Task: find the pressure at which the mean nearest-neighbour distance of AlAuTeSe (P4mm) reached 2.6403 Å, within 0.0030 Å. Calculations were run with PBEsol in GPAW. Settings available for the runs: 0, 2, 4 and 8 GPa. Nothing in between could be run.

Run 1 was made at 0 GPa and gave 2.6622 Å. Since the value was too high and pressure usually brings the atoms closer together, the setting was moved to 2 GPa. That run gave 2.6463 Å. Still short of the target after a step in the right direction, so the setting was moved on to 4 GPa. Result: 2.6315 Å. No setting met the target of 2.6403 Å. The neighbouring settings 2 GPa and 4 GPa bracketed it, but neither result was within the tolerance. The closest was 2 GPa, with 2.6463 Å. A straight line between the two results reached the target at about 2.8 GPa.